### Matching a wanted mean nearest-neighbour distance within crystals of space group R-3m

Out of 12 crystals of space group R-3m, we want the one with a mean nearest-neighbour distance of 2.7574 Å, within 0.0400 Å. Candidates are calculated in turn with LDA, using SIESTA. The mean atomic mass of each candidate is already known and listed here.

| candidate | mean atomic mass (u) |
|---|---|
| LiYTe2 | 88 |
| CaAs2C | 50 |
| Ga2GeSe4 | 75 |
| Pb4Sb2Te2S5 | 114 |
| InAgSe2 | 95 |
| GaSbN2 | 55 |
| Hf3TiN4 | 80 |
| FeBi2Se4 | 113 |
| Ta2Nb3P5 | 80 |
| MgZrN2 | 36 |
| In2SnTe4 | 123 |
| Li4Fe3NiO8 | 24 |

For crystals of space group R-3m, earlier results point to a pattern: when the mean atomic mass is higher, the mean nearest-neighbour distance is mostly larger as well. We choose candidates with that in mind.

Starting with In2SnTe4, we get 2.9618 Å.

Since that is too high, we choose Pb4Sb2Te2S5, with a lower mean atomic mass of 114 u, and obtain 2.9303 Å.

Too high. We move to a lower mean atomic mass and take InAgSe2, with 95 u, which gives 2.7758 Å.

This is the crystal we were after, found after three runs.